In this part I wanted to find out which of 9 crystals that contain arsenic has a density of 4.036 g/cm³, within 0.100 g/cm³. I calculated the density for one candidate at a time with PBE in VASP 6.6.1.

Since the mean atomic mass was already available for all candidates, I collected it in this table.

```json
[
  {"candidate": "Fe3Ni3AsP2 (Pm)", "mean atomic mass (u)": 53},
  {"candidate": "Li2Mg3As2Se (P4/mmm)", "mean atomic mass (u)": 39},
  {"candidate": "GaIn3AsP3 (Imm2)", "mean atomic mass (u)": 73},
  {"candidate": "KMgZn3AsO3 (Amm2)", "mean atomic mass (u)": 42},
  {"candidate": "In2SbAs (Pmm2)", "mean atomic mass (u)": 107},
  {"candidate": "CoHgAsBr (P3m1)", "mean atomic mass (u)": 104},
  {"candidate": "Ga5AsP4 (R3m)", "mean atomic mass (u)": 55},
  {"candidate": "AlGa3Sb3As (P3m1)", "mean atomic mass (u)": 85},
  {"candidate": "GaBAs2 (R3m)", "mean atomic mass (u)": 58}
]
```

Since earlier results for crystals that contain arsenic show that a higher mean atomic mass mostly means a higher density, I used the mean atomic mass to decide where to look next.

For AlGa3Sb3As, the first candidate, I got a density of 4.923 g/cm³. Since the result was above the target, I moved to a lower mean atomic mass and tried GaIn3AsP3 (73 u), which gave 4.701 g/cm³. To bring the result down, I went to Ga5AsP4, which has a lower mean atomic mass (55 u). Its result was 4.249 g/cm³. Using the last two results for a linear estimate, I expected the target at a mean atomic mass of about 47 u. Among the remaining crystals, KMgZn3AsO3 with 42 u was the nearest, and its result was 4.069 g/cm³. I took this crystal as the answer, having made four runs.